The question here is which biaxial strain in the (001) plane brings the volume per atom of Cr3WO12 (Pm) to 12.297 Å³, within 0.010 Å³. I ran rev-vdW-DF2 in VASP 6.6.1 to find it. The available runs cover 0, +1.2, +2.4 and +3.6 % and nothing in between.

The run at 0 % comes out at 12.004 Å³. At this point the value was too low, and it is known that stretching a crystal usually gives it more volume. Following that, I tried +2.4 %, which gave 12.182 Å³.

The linear estimate from the last two points is +4.0 %. I take +3.6 % as the nearest available setting. It gives 12.296 Å³. That is close enough, so no further runs were needed.